**NaCl (rock salt): solving for the share of Cl replaced by Br that yields a given density**

The question here is at which share of Cl replaced by Br the density of NaCl (rock salt) reaches 3.047 g/cm³, within 0.050 g/cm³. We answer it with rev-vdW-DF2 calculations in VASP. Only the following settings are available for runs: 0, 25, 50, 75 and 100 %.

The first run, at 50 %, gives 2.773 g/cm³.

That is too low, and one run does not tell us which way to go, so we try 75 % next. It gives 3.029 g/cm³. This meets the target within the tolerance. The search took two runs in total.